I want to find the biaxial strain in its plane at which the maximum zone-centre phonon frequency without LO shift of GeS (single layer) reaches 332.2 cm⁻¹, within 0.5 cm⁻¹, using PBE calculations in CP2K 2026.2. My runs have to be done at one of -2, -1, 0, +1 and +2 %.

First setting tried: -2 %. Result: 328.9 cm⁻¹.

My starting point was already at the end of the range, and the result there was too low. That leaves only one direction to go, so the next run was -1 %, which gave 331.3 cm⁻¹.

The last step went the right way but not far enough, so I went further, to 0 %. It gives 333.7 cm⁻¹.

I have to stop without a match. The target of 332.2 cm⁻¹ falls between the results for -1 % and 0 %, and no setting lies between those two. Neither result is close enough. -1 % comes nearest, at 331.3 cm⁻¹. Interpolating linearly, the target would be reached at about -0.6 %.